Adjusting share of Ti replaced by Sn to reach a target formation energy in Ti3GeO8 (R3m)

Calculations at the PBEsol level in GPAW 26.7.0 are used here to find at which share of Ti replaced by Sn the formation energy of Ti3GeO8 (R3m) equals −2.233 eV/atom, within 0.070 eV/atom. Runs are possible only at the following settings: 0, 33.3, 66.7 and 100 %.

At 100 %, the first result is −1.287 eV/atom. Starting from an end setting gave a result that is too high. The search therefore proceeds in the one direction left open, to 66.7 %, where the result is −1.752 eV/atom. Next, 33.3 % is chosen as the setting nearest to 32 %, where a straight line through the last two runs meets the target. It gives −2.198 eV/atom. That is close enough to −2.233 eV/atom, and the search stops after three runs.

Listed here, in the order they were made, are all the runs covered in this report.

| share replaced (%) | formation energy (eV/atom) |
|---|---|
| 100 | −1.287 |
| 66.7 | −1.752 |
| 33.3 | −2.198 |